# Finding the pressure that gives Sn (I4_1/amd) a target Drude plasma energy

We determine the pressure at which the Drude plasma energy of Sn (I4_1/amd) reaches 9.291 eV within 0.010 eV, using PBEsol calculations in Quantum ESPRESSO 7.5. Within this study, simulations are restricted to 0, 1, 2 and 3 GPa.

A first calculation at 3 GPa returns 9.441 eV.

Starting from the outermost setting produced a result that was too high. This leaves one side of the range, and 2 GPa is tried next, giving 9.369 eV.

Linear estimation from the last two points suggests about 0.9 GPa, so 1 GPa is run next, yielding 9.287 eV.

This value is within the tolerance, and the search stops here after three runs.

All runs described above are listed below in the order in which they were performed.

| pressure (GPa) | Drude plasma energy (eV) |
|---|---|
| 3 | 9.441 |
| 2 | 9.369 |
| 1 | 9.287 |